This search covers 16 crystals of space group Cm that contain phosphorus. The target is a band gap of 0.51 eV, within 0.06 eV, and each candidate gets its own PBE+D3(BJ) run in GPAW 26.7.0. Geometries were taken from an earlier relaxation with PBE. Each candidate's mean atomic mass is given here:

```
candidate     mean atomic mass (u)
AlGaIn2As2P2                  67.3
Al8SbP7                       34.7
Al2GaIn2P5                    50.8
In3Sb3As2P4                   82.0
In5Sb2As2P                    99.8
Ga3In3Sb4P2                   91.9
AlIn5P6                       65.6
Ga3SbAsP                      72.8
AlGaIn3As2P3                  68.4
Al3Ga2InP6                    43.4
Ga3In3Sb4AsP                  95.5
Ga4SbAsP2                     67.2
GaIn2AsP2                     72.7
AlB5P6                        22.2
GaSb2AsP2                     75.0
AlGa5Sb5P                     84.6
```

We use a trend from earlier results for crystals of space group Cm that contain phosphorus: where the mean atomic mass is higher, the band gap is mostly smaller.

First candidate: Al2GaIn2P5, with 1.47 eV.

Too high. Next is Ga3In3Sb4P2, whose mean atomic mass is higher, at 91.9 u. The result is 0.00 eV.

Fitting a straight line to the last two results points to about 77.6 u in mean atomic mass. Among those left, GaSb2AsP2 is nearest with 75.0 u. Its result is 0.28 eV.

A line through the last two points suggests a mean atomic mass of roughly 61.1 u. Among those left, AlIn5P6 is closest at 65.6 u and gives 0.85 eV.

The linear estimate is a mean atomic mass of about 71.2 u. The closest remaining candidate is GaIn2AsP2, at 72.7 u, which gives 0.00 eV.

From the last two results, a straight line gives about 68.4 u for the mean atomic mass. We take AlGaIn3As2P3 (68.4 u) and get 0.52 eV.

That matches 0.51 eV. The search ends after six runs.